We look for the thickness of a film with (0001) faces that brings the electron affinity of Na3Sb (P6_3/mmc) to 2.51 eV, allowing a deviation of 0.01 eV. Each run uses LDA in Quantum ESPRESSO. These calculations use structures that had already been relaxed with PBEsol. Keep in mind that the crystal can be computed at 4.7, 9.5, 14.2 and 18.9 Å only.

Starting at 4.7 Å, we obtain 2.42 eV. Next comes 14.2 Å, which gives 2.53 eV. It is chosen because the first run, made at the extreme setting, gave a value that was too low, so only settings on the opposite side are left to try. With the target somewhere between the results at 4.7 Å and 14.2 Å, the next setting is 9.5 Å, lying between them. This gives 2.51 eV. No more runs are needed, since this result is within the tolerance of the target.